# The Young's modulus of crystals of space group P4/mbm and the search for a target value

Among 10 crystals of space group P4/mbm, we search for one with a Young's modulus of 281.30 GPa within 2.00 GPa, calculating each candidate separately with PBEsol in Quantum ESPRESSO 7.5. Values of formation energy from earlier calculations are collected for all candidates in the following table.

| candidate | formation energy (eV/atom) |
|---|---|
| LiNbO3 | −2.5495 |
| SrZrO3 | −3.3835 |
| YB2C2 | −0.5033 |
| LaB2C2 | −0.4745 |
| Zr2NbSi2 | −0.9304 |
| ScB2C2 | −0.4293 |
| LiTaO3 | −2.6871 |
| Zr2TaSi2 | −0.9066 |
| BaSe3 | −1.0398 |
| Zr2WSi2 | −0.8090 |

The next candidate was chosen using a trend from earlier results for crystals of space group P4/mbm: a higher formation energy mostly goes with a higher Young's modulus.

The first candidate is YB2C2, and its Young's modulus comes out as 322.85 GPa.

The result is above the target, so we choose a crystal with a lower formation energy, namely BaSe3 (−1.0398 eV/atom). It gives 73.72 GPa.

The result is below the target, so we choose a crystal with a higher formation energy, namely Zr2TaSi2 (−0.9066 eV/atom). It gives 281.45 GPa.

The result matches the target of 281.30 GPa within the tolerance, so this crystal is the one sought.